This search looked for the pressure that brought the minimum direct gap of Ca2OF2 (Cmmm) to 3.436 eV, with a tolerance of 0.007 eV, using PBEsol in VASP 6.6.1. Calculations could be carried out only at 0, 1.5, 3 and 4.5 GPa.

A first calculation was made at 0 GPa. The result was 3.292 eV. A value that was too low came from the first run, which had used the setting at the end of the range. The search therefore continued with 3 GPa on the only side left, and this run gave 3.412 eV. The change was in the right direction but too small. A run further on, at 4.5 GPa, gave 3.439 eV. This was within the tolerance of the target, and the search ended after three runs.